I searched for the number of layers at which the calculated ionisation energy of SnS2 (CdI2 type) equals 6.99 eV within 0.01 eV. All runs used r2SCAN+D3(BJ) in VASP. Before these calculations, I relaxed the crystal structures with PBE+D3(BJ). Only a fixed set of settings could be run, namely 1, 2, 3 and 5 layers.

The starting point was 5 layers, where the value came out as 6.89 eV.

At the extreme setting used first, the result came out too low. This left settings on one side only, and the following run, at 3 layers, gave 6.99 eV. This falls within the tolerance, and the search was complete.